The aim was to find which of 13 crystals that contain arsenic has a Debye temperature of 531.9 K to within 10.0 K. Candidates were calculated one after another with UPET 0.3.1 at the PET-OMat-S level. Values of the mean nearest-neighbour distance are available from earlier calculations for all candidates and are collected in the following table.

<table>
<tr><th>candidate</th><th>structure</th><th>mean nearest-neighbour distance (Å)</th></tr>
<tr><td>Al2Ga2AsP3</td><td>Fmm2</td><td>2.39</td></tr>
<tr><td>CdPbAsP</td><td>Cc</td><td>2.63</td></tr>
<tr><td>InAs</td><td>wurtzite</td><td>2.68</td></tr>
<tr><td>Al3BAsP3</td><td>Pmm2</td><td>2.28</td></tr>
<tr><td>VCrAs2</td><td>P-3m1</td><td>2.51</td></tr>
<tr><td>Al5InSb4As2</td><td>Cm</td><td>2.59</td></tr>
<tr><td>Mn2AsP</td><td>P2_1/c</td><td>2.31</td></tr>
<tr><td>In2B3Sb3As2</td><td>Cm</td><td>2.31</td></tr>
<tr><td>Al2GaInSb3As</td><td>Pm</td><td>2.62</td></tr>
<tr><td>GaIn3BiAs3</td><td>Amm2</td><td>2.68</td></tr>
<tr><td>Nb2V2Si4As3P</td><td>I4mm</td><td>2.56</td></tr>
<tr><td>Al4SbAs2P</td><td>Pm</td><td>2.47</td></tr>
<tr><td>Al5GaAs5P</td><td>Pmm2</td><td>2.45</td></tr>
</table>

For crystals that contain arsenic, earlier results indicate that the Debye temperature is mostly lower when the mean nearest-neighbour distance is larger. This relation was applied in selecting the candidates.

Initially, Al5InSb4As2 was calculated, and its Debye temperature was found to be 281.5 K.

A crystal with a smaller mean nearest-neighbour distance was required, since the result was too low. For Mn2AsP, with 2.31 Å, the calculation yielded 521.8 K.

Since the value fell short of the target, Al3BAsP3, with a smaller mean nearest-neighbour distance of 2.28 Å, was calculated next, yielding 525.6 K.

With this value, the crystal sought was found, and no further candidates were examined.